**Finding the biaxial strain in the (001) plane at which GaTlBi2 (P4/mmm) reaches a target density**

In this section I look for the biaxial strain in the (001) plane that brings the density of GaTlBi2 (P4/mmm) to 10.412 g/cm³, within 0.010 g/cm³, with calculations done in VASP at the PBEsol level. Only the settings -1, 0, +1 and +2 % were available for the runs.

The first run, at 0 %, gives 10.343 g/cm³. It is known that stretching a crystal usually lowers its density. As the current value was too low, this pointed towards -1 %, and that run returned 10.408 g/cm³. This value is sufficiently close to the target, and so no further runs were needed.